**Setting the pressure to reach a wanted phonon-limited electron mobility at 300 K for AlP (zinc blende)**

Here is a search problem. For AlP (zinc blende), at which pressure does the phonon-limited electron mobility at 300 K come to 550.13 cm²/(V s) within 4.00 cm²/(V s)? The runs use PBEsol in Quantum ESPRESSO. Mobilities combine HSE06 bands (VASP) with GGA electron–phonon couplings (Quantum ESPRESSO). Keep in mind that results can be obtained for 0, 1.5, 3 and 4.5 GPa only, so those are the settings we can check.

Our first try is at 0 GPa, and it comes out at 522.44 cm²/(V s). We began at one end of the range and got a value below the target. The search can only continue in one direction now. Trying 3 GPa gives 568.02 cm²/(V s). A linear estimate from the last two runs puts the target at roughly 1.8 GPa. The nearest setting we can use is 1.5 GPa, which gives 551.94 cm²/(V s). This is within the tolerance, so the search ends here.